We want the biaxial strain in the (0001) plane at which the volume per atom of YCuO2 (P6_3/mmc) comes to 15.45 Å³, give or take 0.02 Å³. Calculations with AM05 in SIESTA 5.4.2 should tell us. For this study, runs are limited to -1, -0.5, 0, +0.5 and +1 %, with nothing in between.

We start at 0 % and get 15.24 Å³. So far the result is too low. We know that stretching a crystal usually gives it more volume, so that points to +0.5 % as the next setting. It gives 15.34 Å³.

A linear estimate from the last two points puts the target near +1.05 %, so we run the closest setting, +1 %, and get 15.45 Å³. That is inside the tolerance, so the search stops here after three runs.